### Which of the crystals that contain caesium has the band gap we want?

The question is which of 13 crystals that contain caesium has a band gap of 5.924 eV, to within 0.200 eV. To answer it, we calculate the band gap candidate by candidate, using PBE in VASP.

From earlier calculations we already know the formation energy of each candidate. Here they are:

```
candidate           formation energy (eV/atom)
Cs2Pb2I3Br3 (Pmmm)                      −1.250
Cs2AgSbI6 (Fm-3m)                       −0.946
CsK3Cd2Hg2Sb4 (Pm)                      −0.383
Cs4NF (C2/m)                            −0.567
Cs3BrCl2 (Immm)                         −1.955
Cs2LiAlI6 (P4/mmm)                      −1.168
CsPb4As3 (P4/mmm)                       −0.108
CsYSn2O6 (P4/mmm)                       −1.940
CsRbGeF6 (P3m1)                         −2.746
Cs2MnCoI6 (P-3m1)                       −0.886
CsLuS2O8 (C2/m)                         −2.143
Cs2YTa2O8 (P4/mmm)                      −2.487
CsYZn8 (C2/m)                           −0.057
```

Earlier results tell us something useful about crystals that contain caesium: when the formation energy is higher, the band gap is mostly smaller. This guides which candidate we pick.

We begin with Cs2Pb2I3Br3, and the result is 1.448 eV. Since the result is too low, the next candidate should have a lower formation energy. We take CsRbGeF6 (−2.746 eV/atom) and get 5.786 eV. That is the crystal we wanted. The search ends here.